Target: a mean nearest-neighbour distance of 1.9775 Å ± 0.0010 Å for VWO4 (Cmmm). The setting varied is strain along [100] under uniaxial stress, and each run is a PBE calculation in VASP. The available settings are limited to -2.4, -1.2, 0, +1.2 and +2.4 %.

Starting at 0 %, the value obtained is 1.9667 Å.

The value so far is too low. Since stretching a crystal usually moves its atoms apart, the next run used +1.2 %, which gave 1.9722 Å.

Drawing a straight line through the last two results puts the target near +2.4 %. At +2.4 %, the nearest setting available, the value is 1.9771 Å.

This is within the tolerance of the target, so the search ends here.